This exercise finds the share of Ba replaced by Sr giving Ba3TiMoO8 (R3m) a lattice parameter c of 20.134 Å, within 0.060 Å. All runs are PBEsol calculations in GPAW. Only the settings 0, 33.3, 66.7 and 100 % are available for runs.

We start at 66.7 % and obtain 20.527 Å.

Too high, but a single point does not tell the direction. The second run, at 100 %, gives 20.128 Å. This meets the target of 20.134 Å within the tolerance, and the search stops.